The question is which of 15 crystals that contain selenium has a formation energy of -0.73 eV/atom, within 0.07 eV/atom. The formation energy is calculated for one candidate at a time with rSCAN in VASP 6.6.1.

The mean atomic mass is already known for every candidate and is listed below.

```
candidate         mean atomic mass (u)
Sn3TeSe2 (P-3m1)                 106.9
Zn5TeSeS3 (Imm2)                  63.0
MgSe (NiAs type)                  51.6
AlGaCu2Se4 (I-4)                  67.5
AlGaAu2Se4 (I-4)                 100.8
Zn3SeS2 (P3m1)                    56.5
Cd5Se4S (R3m)                     91.0
ZnBeSe2 (P3m1)                    58.1
SnSe2 (Fd-3m)                     92.2
ReWMoSe9 (P3m1)                   98.1
MgSe (wurtzite)                   51.6
Cd2SeS (P4/mmm)                   84.0
Mg2TeSe (Pmn2_1)                  63.8
MgSnSeC (R3m)                     58.5
Mg3SeS2 (P3m1)                    36.0
```

For crystals that contain selenium, earlier results show that the formation energy is mostly higher where the mean atomic mass is higher, so the search follows that trend.

1. The search begins with Mg3SeS2, for which the formation energy is -1.59 eV/atom.
2. The result is too low, so a crystal whose mean atomic mass is higher comes next. That is Mg2TeSe (63.8 u), which gives -1.25 eV/atom.
3. The last two results, joined by a straight line, suggest a mean atomic mass of about 106.3 u. That makes Sn3TeSe2 the next choice, with 106.9 u, and it returns -0.36 eV/atom.
4. Following a linear estimate based on the last two results, a mean atomic mass near 89.0 u should hit the target. Among the candidates left, Cd5Se4S (91.0 u) is nearest and gives -0.75 eV/atom.

This is the crystal we were looking for, so the search stops here.